At which biaxial strain in its plane does the film height of ZrHfTe2Se2 (single layer) come to 3.218 Å, within 0.007 Å? We answered this with LDA calculations in GPAW. Only 0, +1.2, +2.4 and +3.6 % are available as settings for the runs.

A first calculation at +1.2 % yields 3.302 Å. The value is too high, and one run does not show which way to go. A run at 0 % gives 3.349 Å.

A straight line through the last two runs points to about +3.3 %. The run at +3.6 %, the nearest setting, gives 3.218 Å. This lies within the tolerance, which ends the search after three runs.